### CoNi3Si4 (R3): choosing the strain along [0001] under uniaxial stress to reach a given volume per atom

To find the strain along [0001] under uniaxial stress that gives CoNi3Si4 (R3) a volume per atom of 10.579 Å³ within 0.006 Å³, I ran a series of LDA calculations with CP2K 2026.2. I could run the calculations only at the following settings: -1, 0, +1 and +2 %.

A first run at 0 % resulted in 10.619 Å³.

It is known that stretching a crystal usually gives it more volume. Because the current value was too high, this pointed to -1 % as the next setting, and the run there gave 10.583 Å³.

This is within the tolerance, so the search ended there after two runs.